The minimum direct gap of crystals that contain selenium and the search for a match

Among 14 crystals that contain selenium, we look for one with a minimum direct gap of 0.358 eV, within 0.070 eV. The minimum direct gap is calculated for one candidate at a time with LDA in CP2K 2026.2.

Here is the formation energy for each candidate, as found in earlier calculations.

| candidate | structure | formation energy (eV/atom) |
|---|---|---|
| Bi2TeSe2 | R-3m | −0.2506 |
| AlAgSe2 | I-42d | −0.5933 |
| Al2SeS | P-6m2 | −0.8443 |
| La2Se3 | R-3m | −1.8479 |
| MgCd2Se2S | Imm2 | −0.8054 |
| Zn5Se4S | R3m | −0.7296 |
| Zn6Te5Se | P3m1 | −0.4530 |
| Ga3InSe2S2 | P3m1 | −0.6078 |
| ZnGa2Se4 | I-4 | −0.6290 |
| ZnPbSe2 | P3m1 | −0.4152 |
| Zr2SeS3 | P3m1 | −1.6751 |
| Al4TeSe2S | P3m1 | −0.6549 |
| BiSbSe3 | Pnma | −0.2534 |
| Zn4TeSeS2 | P3m1 | −0.6883 |

In earlier results for crystals that contain selenium, the formation energy and the minimum direct gap have mostly moved in opposite directions, so that a higher formation energy meant a smaller minimum direct gap. The search follows this trend.

Starting with Zr2SeS3, we find a minimum direct gap of 0.893 eV. This is too high, so the next candidate should have a higher formation energy: Al2SeS, with −0.8443 eV/atom. It gives 2.251 eV. The rule of thumb does not hold for Al2SeS, whose result moved away from the target. Other things besides the formation energy matter, so the search continues. To bring the value down toward the target, we take BiSbSe3, with a higher formation energy of −0.2534 eV/atom. Its result is 0.843 eV. Too high, so we move to a higher formation energy. The choice is Bi2TeSe2, whose formation energy is −0.2506 eV/atom, and its result is 0.375 eV. This result is within the tolerance, and so this crystal is the answer to the search.